Finding the pressure at which MoSi2 (I4/mmm) reaches a target mean nearest-neighbour distance

At which pressure does the mean nearest-neighbour distance of MoSi2 (I4/mmm) reach 2.557 Å, within 0.002 Å? This section answers the question with PBEsol calculations in VASP 6.6.1. Calculations are available only at 0, 3, 6 and 12 GPa.

Beginning at 6 GPa, the calculation returns 2.572 Å. It is known that pressure usually brings the atoms closer together. Given a result that is too high, the search continued with 12 GPa, which gave 2.557 Å. The value falls within the tolerance, which ends the search after two runs.